We calculate the volume per atom of SiO2 (P3_221) with PBEsol in VASP 6.6.1 at several values of the biaxial strain in the (11-20) plane, and stop when it reaches 13.193 Å³ within 0.040 Å³. At present the workflow accepts just the settings -1.5, -0.75, 0, +0.75 and +1.5 %.

The first result is 12.558 Å³, at -1.5 %. The result so far is too low. Since stretching a crystal usually gives it more volume, the search moves to -0.75 %, which gives 12.724 Å³. By a linear estimate, the target lies at about +1.37 %. The run at +1.5 %, the nearest available setting, gives 13.279 Å³. The next run, at +0.75 %, lies between -0.75 % and +1.5 %, whose results enclose the target. It gives 13.083 Å³. No setting meets the tolerance. The neighbouring settings +0.75 % and +1.5 % bracket 13.193 Å³, and +1.5 % comes closest with 13.279 Å³. Interpolating linearly between them puts the target at about +1.17 %.